Among crystals of space group R-3m that contain oxygen, a crystal with the wanted maximum atomic spin moment

One candidate at a time, PBEsol calculations in VASP 6.6.1 give the maximum atomic spin moment of 11 crystals of space group R-3m that contain oxygen, with the aim of reaching 2.49 μB within 0.09 μB.

Values of the mean nearest-neighbour distance for all candidates come from earlier calculations and are shown here.

```
candidate   mean nearest-neighbour distance (Å)
CoNi4Cu3O8                                1.804
Fe2SO                                     2.180
Fe2SeO                                    2.217
Fe2TeO                                    2.282
NdOF                                      2.372
Ba3Mn2O8                                  1.906
ZnCoO2                                    2.112
GdOF                                      2.341
MgFeO2                                    2.094
CaCr4O8                                   1.966
NaFeO2                                    2.126
```

For crystals of space group R-3m that contain oxygen, earlier results indicate that the mean nearest-neighbour distance and the maximum atomic spin moment tend to rise together: a larger mean nearest-neighbour distance mostly means a larger maximum atomic spin moment. The choice of candidates follows this. The first result is that of MgFeO2: 3.54 μB. This is above the target, and Ba3Mn2O8 is chosen next for its smaller mean nearest-neighbour distance of 1.906 Å. It yields 1.57 μB. A straight line through the last two results puts the target at a mean nearest-neighbour distance of about 1.994 Å. Of the candidates left, CaCr4O8 comes nearest (1.966 Å), and it gives 2.55 μB. The search ends here, as this crystal is the one that was looked for.